Goal: a band gap of 0.420 eV, with a tolerance of 0.010 eV. Candidates: 8 films that contain gallium. Method: PBE+D3 in CP2K, one crystal per run.

Candidates and their mean nearest-neighbour distance, from earlier calculations:

```
candidate,crystal structure,film,mean nearest-neighbour distance (Å)
Ga2AsN(11-20),R3m,7.3 Å,2.0666
GaInAsN(11-20),–,"8 Å, As at the surface",2.1019
GaIn2Sb3(010),Imm2,13.5 Å,2.7614
GaInSbP(11-20),R3m,6.4 Å,2.4938
Ga2In2AsPN2(11-20),–,"8 Å, P at the surface",2.0892
GaCuSe2(110),I-42d,4.0 Å,2.3725
GaIn2Sb2As(010),Imm2,6.7 Å,2.6967
Ga2In2SbAsN2(11-20),–,"8 Å, Sb at the surface",2.1225
```

The choice rests on earlier results for films that contain gallium. There, the band gap is mostly smaller where the mean nearest-neighbour distance is larger.

1. To begin, GaIn2Sb3(010) was calculated. It gives 0.259 eV.
2. Too low. A crystal with a smaller mean nearest-neighbour distance comes next: GaInSbP(11-20), at 2.4938 Å. It gives 0.425 eV.

This is the crystal that was looked for.